# Screening crystals of space group Pm by band gap

I wanted to find, among 13 crystals of space group Pm, one with a band gap of 0.951 eV give or take 0.060 eV. Each candidate was calculated in turn with G0W0@PBEsol in VASP 6.6.1. The structures were relaxed beforehand with r2SCAN, not with the method used for these values. For each candidate I already had the mean atomic mass, shown in this table.

```
candidate    mean atomic mass (u)
Y3AlN4                      43.72
AlGa2As2P                   57.87
MgZn2CdO4                   41.43
AlGa2SbAs2                  73.01
NaAuH2S2                    47.68
Al3GaP4                     34.32
AlGa2In3P6                  58.06
Sc3InO6                     34.57
Al3GaSb2As2                 68.00
AlIn3N4                     53.43
In4AsP3                     78.39
GaIn3P4                     67.26
AlGaIn2P4                   56.28
```

Earlier results for crystals of space group Pm suggest that the band gap is mostly smaller when the mean atomic mass is higher. That guided my choice.

The first candidate is Y3AlN4, and its band gap comes out as 2.479 eV. With the value too high, the next candidate is GaIn3P4, with a higher mean atomic mass (67.26 u). It yields 1.200 eV. Fitting a straight line to the last two results, the target should be at a mean atomic mass of roughly 71.84 u. The closest remaining candidate is AlGa2SbAs2 (73.01 u), which gives 0.881 eV. Linearly, the last two results point to a mean atomic mass of about 71.75 u. The nearest remaining crystal is Al3GaSb2As2 with 68.00 u. It comes out at 0.956 eV. This is the one, and the search ends here.